# Which of the sheets that contain molybdenum has the desired minimum direct gap?

To find a minimum direct gap of 1.723 eV, within 0.040 eV, among 12 sheets that contain molybdenum, I ran PBEsol calculations in GPAW for one candidate after another. From earlier calculations, the mean nearest-neighbour distance is already available for all candidates:

| candidate | mean nearest-neighbour distance (Å) |
|---|---|
| Mo3TeSe5 | 2.53 |
| W3MoO8 | 2.03 |
| W3MoSe8 | 2.52 |
| Mo3SeS5 | 2.40 |
| MoS3 | 2.19 |
| MoO2 | 2.02 |
| CdMoSO6 | 1.74 |
| Mo3Se2S4 | 2.42 |
| HfMoSnS6 | 2.45 |
| WMoTeSe3 | 2.55 |
| Mo2Te3S | 2.55 |
| WMoTe3S | 2.55 |

For sheets that contain molybdenum, previous results indicate that the mean nearest-neighbour distance and the minimum direct gap tend to move in opposite directions: where the mean nearest-neighbour distance is larger, the minimum direct gap is mostly smaller. This informs the order of candidates. For the first candidate, Mo2Te3S, the minimum direct gap comes out as 1.216 eV. The value is too low. Moving to a smaller mean nearest-neighbour distance, the next candidate was Mo3SeS5, with 2.40 Å, and it gave 1.752 eV. With this result, the crystal sought has been found, after two runs.